Finding a crystal with a chosen substitution energy among point defects in crystals that contain carbon

Which of 10 point defects in crystals that contain carbon has a substitution energy of 0.511 eV, to within 0.100 eV? We calculate the substitution energy for one candidate at a time, using SevenNet-l3i5 in SevenNet 0.13.0.

The table below lists, for each candidate, the change in volume per atom obtained in earlier calculations.

```
candidate	crystal structure	defect	change in volume (%)
SiGe3C	R3m	Al-doped, cell of 40 atoms	0.0
Si3GePb3C5	P3m1	Sb-doped, cell of 36 atoms	-1.0
Ta2NbWC4	P3m1	Bi-doped, cell of 32 atoms	2.6
Ti3NbAl2C2	P3m1	N-doped, cell of 32 atoms	-0.3
Zr3HfC4	Pm-3m	Ti-doped, cell of 32 atoms	-1.3
Si4GeSnC4	Cm	In-doped, cell of 30 atoms	2.6
Ti2Nb2CN3	I4/mmm	B-doped, cell of 32 atoms	1.0
LaB5C	P4mm	Si-doped, cell of 28 atoms	4.4
Al6C3N2	R-3m	Cl-doped, cell of 33 atoms	4.7
La6In2CO	P4/mmm	Cl-doped, cell of 40 atoms	2.5
```

Among point defects in crystals that contain carbon, earlier results show that a larger change in volume per atom mostly goes with a higher substitution energy. This trend helps us decide which candidate to try next.

The first candidate is B-doped Ti2Nb2CN3, and its substitution energy comes out as 2.019 eV. Since the result is too high, we choose N-doped Ti3NbAl2C2, whose change in volume per atom of -0.3 % is smaller. The calculation gives -1.193 eV. The straight line through the two latest results meets the target at a change in volume per atom of about 0.4 %. Among the remaining crystals Al-doped SiGe3C, with 0.0 %, is closest, and its result is -0.119 eV. Having completed three runs, we can state the outcome of the exercise. The rule of the search, read against the results obtained, requires a change in volume per atom between 0.0 % and 1.0 % if the crystal is to reach 0.511 eV. Since none of the remaining candidates has a change in volume per atom in that range, the search stops here without a match, the nearest result being -0.119 eV for Al-doped SiGe3C.